The question here is at which pressure the density of TaPtS4 (P2/m) reaches 7.8 g/cm³, within 0.1 g/cm³. We answer it with PBE+D3(BJ) calculations in GPAW. The available settings are 0, 1, 2 and 3 GPa, and no others can be run.

Starting at 0 GPa, we get 7.3 g/cm³. The value so far is too low. Since pressure raises the density, the next setting to try is 1 GPa, and it gives 7.5 g/cm³. That moved in the right direction, just not far enough. The next run is at 3 GPa, with a result of 7.8 g/cm³. With that, the result is inside the tolerance and no further runs are needed.

Every run from the steps above, in order:

| pressure (GPa) | density (g/cm³) |
|---|---|
| 0 | 7.3 |
| 1 | 7.5 |
| 3 | 7.8 |